Among 16 cadmium-doped crystals, which one reaches a substitution energy of 11.96 eV, within 0.20 eV? Calculations with PET-OMat-S in UPET go through them one at a time.

Each candidate's distance to the site's neighbours is available from earlier work, summarised here:

| candidate | crystal structure | defect | mean distance to neighbours (Å) |
|---|---|---|---|
| CuAg | R-3m | Cd-doped, cell of 32 atoms | 2.8670 |
| InSb | Cmcm | Cd-doped, cell of 24 atoms | 3.1564 |
| Li2TaNbO6 | R3 | Cd-doped, cell of 40 atoms | 2.3398 |
| LaZnHg2 | Heusler | Cd-doped, cell of 32 atoms | 3.2102 |
| NiPd5 | P-3m1 | Cd-doped, cell of 24 atoms | 2.8108 |
| AlGa3As2P2 | Cm | Cd-doped, cell of 32 atoms | 2.5913 |
| YAl3N4 | C2/m | Cd-doped, cell of 32 atoms | 2.3660 |
| MgAl2 | Cmcm | Cd-doped, cell of 36 atoms | 3.0212 |
| Au2P3 | C2/m | Cd-doped, cell of 30 atoms | 2.5146 |
| MgAg | P4/mmm | Cd-doped, +1.5% biaxial strain in the (001) plane, cell of 32 atoms | 3.1223 |
| Zn3Hg2Se5 | R3m | Cd-doped, cell of 30 atoms | 2.6841 |
| Ga2InAs2P | P3m1 | Cd-doped, cell of 24 atoms | 2.5951 |
| AlCuS2 | I-42d | Cd-doped, cell of 32 atoms | 2.5260 |
| HfSiO4 | I4_1/amd | Cd-doped, cell of 36 atoms | 2.3370 |
| ZnAl2 | P-3m1 | Cd-doped, cell of 24 atoms | 2.9078 |
| GaIn4Sb5 | R3m | Cd-doped, cell of 30 atoms | 2.8296 |

In earlier results for cadmium-doped crystals, a lower substitution energy mostly came with a larger distance to the site's neighbours, so the distance to the site's neighbours serves as a guide.

The first candidate is Cd-doped Au2P3, with a substitution energy of 0.30 eV. Too low, so the next pick has a smaller distance to the site's neighbours. That is Cd-doped HfSiO4, at 2.3370 Å, and it comes out at 11.85 eV. This crystal meets the target, so the search is done.